# Finding the biaxial strain in the (001) plane that gives ZrHfTiRuN4 (P2/m) a set density of states near the Fermi level

For ZrHfTiRuN4 (P2/m), we search for the biaxial strain in the (001) plane that brings the density of states near the Fermi level to 0.75 states/eV per atom. A result within 0.01 states/eV per atom counts as a match. The method is LDA, and the program is FLEUR. The relaxation of the structures was done beforehand, with r2SCAN. Only the following settings are possible for the runs: 0, +1.5, +3 and +4.5 %.

We begin with a run at +1.5 %. It gives 0.73 states/eV per atom.

That is too low. To find out which way to go, we make a second run at +3 %. The result is 0.75 states/eV per atom. So the target of 0.75 states/eV per atom is met within the tolerance. It took two runs.